For 13 crystals that contain arsenic, the aim was to find one with a mean nearest-neighbour distance of 2.77 Å, within 0.01 Å. The mean nearest-neighbour distance was obtained one candidate at a time, with PET-OMAD-S in UPET.

Below, each candidate is given with its mean atomic mass, which was known in advance.

| candidate | structure | mean atomic mass (u) |
|---|---|---|
| Al4BiAs3 | P-4m2 | 68 |
| Al2InSbAs2 | I-4m2 | 73 |
| BaSrPt2As2 | P-3m1 | 127 |
| Al2B3AsN4 | Cm | 22 |
| Ga3As2P | Pmn2_1 | 65 |
| Al2BAs3 | P3m1 | 48 |
| Ga7As3P4 | R3m | 60 |
| Al3As2P | Imm2 | 44 |
| Al2InAs2N | I-4m2 | 55 |
| GaInBAs3 | P3m1 | 70 |
| Al2Ga2Sb3As | Fmm2 | 79 |
| Ga3In2Sb2As3 | Imm2 | 91 |
| Ta2NbAsC2 | Pm | 92 |

Earlier results for crystals that contain arsenic show that those with a higher mean atomic mass mostly have a larger mean nearest-neighbour distance, and this was used to guide the choice of candidates. For Ga3In2Sb2As3, the first candidate, the mean nearest-neighbour distance came out as 2.57 Å. To bring the result up, BaSrPt2As2 was taken next, as its mean atomic mass of 127 u is higher. It gave 2.77 Å. The tolerance is met, so this is the crystal that was being looked for.